The thickness of a film with (010) faces giving a band gap of 1.622 eV ± 0.050 eV for SrW2O6 (C2/m) is sought. Runs are made with LDA in VASP 6.6.1. Prior to these calculations, all structures had been relaxed with HSE06. Runs are possible only at the following settings: 4.4, 8.8, 13.2 and 17.6 Å.

At 17.6 Å, 1.348 eV is obtained. 8.8 Å was chosen next, because the first run, made at one end of the range, had given a value that was too low and left settings on only one side. It gave 1.618 eV. The result lies within the tolerance of the target, so the search was ended after two runs.